PBE+D3(BJ) calculations in SIESTA 5.4.2 are used to find at which strain along [0001] under uniaxial stress the minimum direct gap of Si3N4 (P6_3/m) equals 4.09 eV, within 0.02 eV. Structures used here come from an earlier relaxation with PBE. The accessible settings are limited to 0, +0.8, +1.6 and +2.4 %, and no intermediate values can be run.

The first run, at 0 %, gives 4.34 eV. With the first run at the end of the available range and its result too high, all remaining candidates lie on one side. +0.8 % is tried next and gives 4.22 eV.

Drawing a straight line through the last two results points to about +1.67 %. At +1.6 %, the nearest setting available, the result is 4.08 eV. Here the result falls within the tolerance, which concludes the search.